The task was to find the biaxial strain in the (0001) plane that brought the volume per atom of Co3RuSi4 (R3) to 11.77 Å³, within 0.02 Å³. Calculations were done with PBE in VASP 6.6.1. Only the settings -1.5, -0.75, 0, +0.75 and +1.5 % were accessible to the calculations.

We started at 0 %, which gave 11.57 Å³. The result so far was too low. It is known that stretching a crystal usually gives it more volume, so +1.5 % was chosen next and gave 11.78 Å³. That result lay close enough to the target of 11.77 Å³, so no further runs were made.